Selecting from crystals of space group Pmmm by mean nearest-neighbour distance

Sought is the one among 10 crystals of space group Pmmm whose mean nearest-neighbour distance equals 1.9622 Å within 0.0100 Å. Each candidate is calculated in turn with MACE-MPA-0+D3(BJ) using MACE. For each candidate, the table gives the known mean atomic mass.

| candidate | mean atomic mass (u) |
|---|---|
| SiGe2SnO8 | 35.0 |
| SnSiO4 | 35.1 |
| HfSi2GeO8 | 36.3 |
| TiSiO4 | 23.3 |
| BaSrZrTiO6 | 46.0 |
| Al3InN4 | 31.5 |
| BaSrHfTiO6 | 54.7 |
| SiGeO4 | 27.5 |
| ZrSnO4 | 45.7 |
| SiSn3O8 | 42.7 |

For crystals of space group Pmmm, earlier results point to a trend: a higher mean atomic mass mostly comes with a larger mean nearest-neighbour distance. The choice of candidates follows it. A first calculation, for BaSrHfTiO6, yields a mean nearest-neighbour distance of 2.1686 Å. The next candidate, SiSn3O8, has a lower mean atomic mass (42.7 u), as the last result was too high. It gives 1.9568 Å. SiSn3O8 meets the target with 1.9568 Å, after two runs.